We look for the thickness of a film with (110) faces that brings the net spin moment per atom of CoPt (P4/mmm) to 1.248 μB, with a tolerance of 0.005 μB. Each run uses PBE in the unnamed code. You can run the calculation only at 3.8, 5.7, 7.6 and 9.5 Å.

A first calculation at 7.6 Å gives 1.200 μB. The value is below the target. A single run gives no direction, so you try 5.7 Å next and get 1.249 μB. The value is within the tolerance, and the search ends after two runs.